The question here is which of 15 chlorine-doped crystals has a substitution energy of 7.204 eV, within 0.200 eV. We calculate the substitution energy for one candidate at a time with PBEsol in the unnamed code. From previous calculations, we already know the change in volume per atom of every candidate. They are listed below.

| candidate | crystal structure | defect | change in volume (%) |
|---|---|---|---|
| KNaTa2O6 | P4/mmm | Cl-doped, cell of 40 atoms | 2.08 |
| Ba2ZrTiO6 | Fm-3m | Cl-doped, cell of 40 atoms | 3.12 |
| ZnGa2S4 | I-4 | Cl-doped, cell of 35 atoms | 1.99 |
| La2CuO4 | I4/mmm | Cl-doped, cell of 35 atoms | 2.63 |
| SiGeO4 | Cmmm | Cl-doped, cell of 24 atoms | 8.93 |
| Na2SO4 | Fddd | Cl-doped, cell of 28 atoms | 10.34 |
| OsS2 | Pa-3 | Cl-doped, cell of 48 atoms | 0.37 |
| GaP | zinc blende | Cl-doped, cell of 32 atoms | 1.61 |
| Ag2HgSnSe2S2 | C2 | Cl-doped, cell of 32 atoms | 1.61 |
| PtS | P4_2/mmc | Cl-doped, −0.75% biaxial strain in the (001) plane, cell of 32 atoms | 0.67 |
| Cd5Te2SeS2 | R3m | Cl-doped, cell of 30 atoms | 2.13 |
| MnSe | Immm | Cl-doped, +2% biaxial strain in the (11-20) plane, cell of 36 atoms | -0.46 |
| NbAlO4 | Pbcn | Cl-doped, cell of 48 atoms | 2.08 |
| CoSbS | P2_13 | Cl-doped, cell of 48 atoms | 0.52 |
| CdCu2SiS4 | Pmn2_1 | Cl-doped, cell of 32 atoms | 3.08 |

Among chlorine-doped crystals, a larger change in volume per atom has mostly gone together with a higher substitution energy in earlier results, which helps guide the choice here.

Our first calculation is for Cl-doped Ba2ZrTiO6. The result is 3.802 eV.

Too low, so the next candidate should have a larger change in volume per atom. We take Cl-doped SiGeO4 (8.93 %) and get 7.081 eV.

This is close enough to the target of 7.204 eV, so the search ends with this crystal after two runs.